# Identifying a crystal with a specified minimum direct gap among crystals that contain selenium

This section searches 11 crystals that contain selenium for a minimum direct gap of 0.43 eV, with a tolerance of 0.03 eV. The minimum direct gap of each candidate is computed in turn with VASP at the rev-vdW-DF2 level.

The table below lists the volume per atom of each candidate, taken from earlier calculations.

```
candidate,structure,volume per atom (Å³)
MgGeTeSe,P-6m2,34.09
AlInTeSe,P3m1,30.47
Sn2TeSe,P2_1/m,29.68
Pb4TeSe2S,Pmm2,30.20
WMoSeS3,P3m1,18.54
WMoTe3Se,C2/m,24.31
PdPtSe2S2,Pc,21.05
ZrHfSe4,P2/m,24.98
ZrTiSn2Se4S4,P3m1,23.72
Ge2SnTeSe2,P3m1,26.03
NaGaSeS,R3m,20.41
```

For crystals that contain selenium, earlier results indicate that the minimum direct gap is mostly smaller when the volume per atom is larger. This rule guided the next choice.

Starting with Ge2SnTeSe2, the calculated minimum direct gap is 0.38 eV.

Because the result is too low, ZrHfSe4 is calculated next, as its volume per atom of 24.98 Å³ is smaller. It gives 0.44 eV.

With this result the search is complete: this crystal is the one required.